ZrCuPb2 (P4/nmm): biaxial strain in the (001) plane required for a target volume per atom

The aim is the biaxial strain in the (001) plane that brings the volume per atom of ZrCuPb2 (P4/nmm) to 21.54 Å³, within 0.05 Å³. Calculations with PBEsol in VASP 6.6.1 answer this. Runs exist for 0, +1.2, +2.4 and +3.6 % and for no other setting.

The first run, at 0 %, gives 21.14 Å³. +2.4 % is chosen next because the value is too low and stretching a crystal usually gives it more volume. It gives 21.64 Å³. The target lies between the results at 0 % and +2.4 %, so the next run is at +1.2 %, between them. It gives 21.41 Å³. The target of 21.54 Å³ falls between the results for +1.2 % and +2.4 %, two adjacent settings, and no available setting reaches it within tolerance. The closest run is +2.4 %, giving 21.64 Å³. Straight-line interpolation puts the target at roughly +1.9 %.